We look for a defect formation energy of 8.1 eV, within 0.3 eV, among 10 silicon vacancies in crystals that contain carbon. The candidates are calculated one after the other with SevenNet-0, run in SevenNet 0.13.0.

Earlier calculations provide a useful starting point. The table lists the maximum shift of a host atom of every candidate.

| candidate | crystal structure | defect | max. shift of a host atom (Å) |
|---|---|---|---|
| Si6GeC5 | Cm | Si vacancy (site 4 of 6), cell of 23 atoms | 0.4 |
| Si5GeC6 | P3m1 | Si vacancy (site 3 of 5), cell of 47 atoms | 0.2 |
| Si11C | Cm | Si vacancy (site 2 of 11), cell of 35 atoms | 0.3 |
| Hf2Si3C5 | P3m1 | Si vacancy (site 3 of 3), cell of 29 atoms | 0.3 |
| Ta3SiC4 | P-43m | Si vacancy, cell of 31 atoms | 0.5 |
| Si5Ge2SnC4 | P3m1 | Si vacancy (site 3 of 5), cell of 35 atoms | 0.4 |
| Si10SnC | Cm | Si vacancy (site 7 of 10), cell of 23 atoms | 1.8 |
| Si4SnC5 | R3m | Si vacancy (site 2 of 4), cell of 39 atoms | 0.2 |
| Si3GeSnC3 | P3m1 | Si vacancy (site 1 of 3), cell of 31 atoms | 0.5 |
| MoSiC2 | P3m1 | Si vacancy (site 1 of 2), cell of 31 atoms | 0.3 |

A trend from earlier results guides the choice. Among silicon vacancies in crystals that contain carbon, those whose maximum shift of a host atom is larger mostly have a defect formation energy that is lower.

First in line is the Si vacancy in Si6GeC5. The calculated defect formation energy is 1.1 eV. That is too low, so next we pick a crystal with a smaller maximum shift of a host atom: the Si vacancy in Si5GeC6, at 0.2 Å. It gives 8.2 eV. That value is near enough to the target, and we stop here with this crystal.